Goal: find the biaxial strain in the (0001) plane at which AlInP2 (R3m) has a band gap of 1.24 eV, give or take 0.03 eV. Method: PBE in Quantum ESPRESSO. Calculations were possible at -4.5, -3, -1.5 and 0 %, and at no other settings.

First run at −4.5 %: 0.81 eV. First run: an extreme setting, and the value is too low. There is nothing further out in that direction, so the search moves the other way. −3 % gives 1.04 eV.

A linear estimate gives about −1.7 %. The closest available setting is −1.5 %, with 1.24 eV. That meets the target of 1.24 eV within the tolerance. The search is finished.